The target is an in-plane stress of 1.787 GPa for HfS2 (CdI2 type), with a tolerance of 0.200 GPa. We vary the biaxial strain in the (0001) plane and compute each setting with LDA in SIESTA 5.4.2. Runs are possible only at -1, -0.5, +0.5 and +1 %, and the search therefore stays within this set.

Starting at -1 %, we find -1.952 GPa. The current value is too low. Since more stretching needs more tensile stress, the search moves to +0.5 %, which gives 0.890 GPa. The last two runs define a line that meets the target at roughly +0.97 %. We take the nearest setting, +1 %, and get 1.776 GPa. That meets the tolerance, so no further run is needed.